## Screening crystals that contain cobalt by transverse speed of sound

The question is which of 12 crystals that contain cobalt has a transverse speed of sound of 3.062 km/s, to within 0.080 km/s. We answer it with PET-OMat-S calculations in UPET 0.3.1, one candidate at a time. The following table gives the volume per atom of each candidate as obtained in earlier calculations.

```
candidate      structure  volume per atom (Å³)
Co5RuW2             Amm2                12.057
CoNi2AuSn4          P2/m                18.767
Al3CoCu             P3m1                14.212
Fe5CoNi4            C2/m                11.216
Al3CoNiPt           P4mm                12.786
CoMoGe2             P2_1                14.348
CoOs5                R32                13.786
FeCo2NiB4           Amm2                 7.866
Hf2CoPd          Heusler                17.063
ZrCoP       half-Heusler                15.361
TaAlCoIr            P4mm                13.956
Mn2GaCo4Si        P4/nmm                11.399
```

Among crystals that contain cobalt, a larger volume per atom mostly goes with a lower transverse speed of sound in earlier results. We use this trend to choose the next candidate.

The first candidate, CoMoGe2, gives 2.796 km/s. This is too low, so we turn to a crystal with a smaller volume per atom: CoOs5, with 13.786 Å³, gives 3.092 km/s. This crystal meets the requirement, and no further candidates need checking.